### Search for a specified density among crystals that contain selenium

This memo describes a search among 10 crystals that contain selenium for one with a density of 5.067 g/cm³, within 0.100 g/cm³. Candidates are calculated one by one with PBEsol in VASP 6.6.1. The mean atomic mass of each candidate is already known and is listed below.

```json
[
  {"candidate": "Ir3RuSe8", "structure": "R-3", "mean atomic mass (u)": 109},
  {"candidate": "Mg2Pb3SeS4", "structure": "Imm2", "mean atomic mass (u)": 88},
  {"candidate": "GaCu2AgSe4", "structure": "I-42m", "mean atomic mass (u)": 78},
  {"candidate": "Cd3SeS2", "structure": "I-4m2", "mean atomic mass (u)": 80},
  {"candidate": "Mg4TeSe2S", "structure": "Pm", "mean atomic mass (u)": 52},
  {"candidate": "Ti4SeC", "structure": "I-4m2", "mean atomic mass (u)": 47},
  {"candidate": "SnPbSeS", "structure": "P4/mmm", "mean atomic mass (u)": 109},
  {"candidate": "Pb4Te2SeS", "structure": "R3m", "mean atomic mass (u)": 149},
  {"candidate": "EuSe", "structure": "rock salt", "mean atomic mass (u)": 115},
  {"candidate": "MgZn3Te2Se2", "structure": "P3m1", "mean atomic mass (u)": 79}
]
```

The selection relies on a trend seen in earlier results for crystals that contain selenium: those with a higher mean atomic mass mostly have a higher density.

A first calculation, for Ti4SeC, gives 4.813 g/cm³. Since the result falls short of the target, the next candidate should have a higher mean atomic mass. This is Mg4TeSe2S (52 u), which gives 3.218 g/cm³. Against the expected tendency, Mg4TeSe2S gives a result further from the target. The mean atomic mass evidently does not determine the outcome on its own, and the search proceeds. With the result too low, a candidate with a higher mean atomic mass is selected, namely Cd3SeS2 at 80 u. It yields 5.131 g/cm³. The search is therefore complete, with this crystal as the result after three runs.